**TiNbRu2 (P4/mmm): share of Ru replaced by Co needed for a given net spin moment per atom**

At which share of Ru replaced by Co does the net spin moment per atom of TiNbRu2 (P4/mmm) reach 0.630 μB, within 0.020 μB? WC calculations in SIESTA answer this. The geometries were relaxed with PBEsol prior to these calculations. The entries for this crystal cover 25, 50, 75 and 100 % and no other settings.

First run: 75 %, giving 0.514 μB.
Too low so far. A second run at 25 % fixes the direction and gives 0.242 μB.
Drawing a straight line through the last two runs puts the target near 96 %. The closest available setting is 100 %, which gives 0.626 μB.
This is within the tolerance of the target, and the search ends after three runs.

All runs described above are listed below in the order in which they were made.

```json
[
  {"share replaced (%)": 75, "net moment per atom (μB)": 0.514},
  {"share replaced (%)": 25, "net moment per atom (μB)": 0.242},
  {"share replaced (%)": 100, "net moment per atom (μB)": 0.626}
]
```